# The biaxial strain in the (110) plane at which TiS2 (Fd-3m) attains a specified volume per atom

For TiS2 (Fd-3m), the question is which biaxial strain in the (110) plane yields a volume per atom of 19.20 Å³, within 0.06 Å³. The answer is sought through r2SCAN-L calculations performed with VASP 6.6.1. Only the settings -2, -1, 0, +1 and +2 % are accessible to the calculations.

The first run, at 0 %, gives 19.49 Å³. At this stage the result is too high. It is known that stretching a crystal usually gives it more volume. The search therefore moves to −1 %, where the value is 19.22 Å³. This meets the target within the tolerance. The search concludes after two runs.